Search over thickness of a film with (110) faces for PbS (rock salt): the band gap should come to 1.240 eV within 0.050 eV. Calculations: PBEsol, VASP 6.6.1. Calculations can be done at 4.2, 8.3, 12.5 and 16.7 Å only.

The first run, at 12.5 Å, gives 0.970 eV. Too low. One run does not show which way to go, so a second run is made at 4.2 Å: 1.746 eV. The target lies between the results at 4.2 Å and 12.5 Å, so the next run is at 8.3 Å: 1.250 eV. That is near enough to 1.240 eV, so the search ends after three runs.

Each run from the text above is listed below in the sequence in which it was done.

```
thickness (Å),band gap (eV)
12.5,0.970
4.2,1.746
8.3,1.250
```